Searching over the share of In replaced by Al for a target volume per atom in GaIn2As3 (Imm2)

For GaIn2As3 (Imm2), which share of In replaced by Al gives a volume per atom of 25.54 Å³, to within 0.20 Å³? Calculations with r2SCAN, run in the unnamed code, will tell us. The set of available settings is limited to 0, 25, 50, 75 and 100 %.

At 50 %, the first calculation gives 24.54 Å³.

The result is below the target. To find which way to go, we make a second run at 25 %, which gives 25.48 Å³. As this falls within the tolerance, we stop the search, having made two runs in total.